At which strain along [001] under uniaxial stress does the transverse strain of Na5LiSe6 (P-62m) reach 0.181 %, within 0.040 %? Calculations with PBEsol in VASP answer this. At settings other than -1.6, -0.8, +0.8 and +1.6 %, no runs can be done.

A first calculation at -1.6 % returns 0.382 %. So far the result is too high. Because a crystal that is stretched in one direction usually shrinks across it, the search turns to +0.8 %. The run there gives -0.193 %. A straight line through the last two runs reaches the target at about -0.76 %. The nearest available setting, -0.8 %, gives 0.196 %. Target reached: -0.8 % gives 0.196 %, close enough to 0.181 %, after three runs in all.